### Searching crystals that contain germanium for a given Young's modulus

The search covers 11 crystals that contain germanium and seeks a Young's modulus of 93.8 GPa, within 10.0 GPa. Each step is one PET-MAD-S 1.6 calculation in UPET. Each candidate's volume per atom, as found in earlier calculations, is given in the table.

\begin{tabular}{lrr}
\hline
candidate & structure & volume per atom (Å³) \\
\hline
Ge3Sn & P-4m2 & 25.992 \\
Hf3Rh3SiGe2 & P-6 & 16.059 \\
WSiGe2O8 & Immm & 9.484 \\
GeSnO3 & cubic perovskite & 12.944 \\
ZrIr3Si3Ge & Pm & 15.744 \\
Ge5Pb & P2\_1 & 23.412 \\
Ge2SnN4 & Pm & 13.664 \\
Ge8Te4Se3S & C2/m & 24.216 \\
VW2Si3Ge3 & Cm & 13.915 \\
GeSnTeSe & R3m & 28.474 \\
GeSe & rock salt & 22.405 \\
\hline
\end{tabular}

For crystals that contain germanium, a larger volume per atom has mostly gone with a lower Young's modulus in earlier results, and the choice follows this.

1. The search starts with Hf3Rh3SiGe2, which gives 211.3 GPa.
2. The result is above the target. A larger volume per atom is needed, so GeSe (22.405 Å³) comes next and gives 91.9 GPa.

This is the crystal sought, and the search stops here after two runs.